The question is which share of In replaced by Al gives In2AsP (R3m) a mean nearest-neighbour distance of 2.418 Å, to within 0.009 Å. I answered it with PET-OMat-S+D3(BJ) calculations in UPET. Runs are only available at 0, 25, 50, 75 and 100 %.

The first run, at 0 %, gives 2.577 Å. The value from the first run, at the edge of the available settings, is too high. That leaves one direction only, and 50 % gives 2.443 Å.

Correct direction, too small a step. Next run at 75 %: 2.420 Å. That meets the target of 2.418 Å within the tolerance, so no further runs are needed.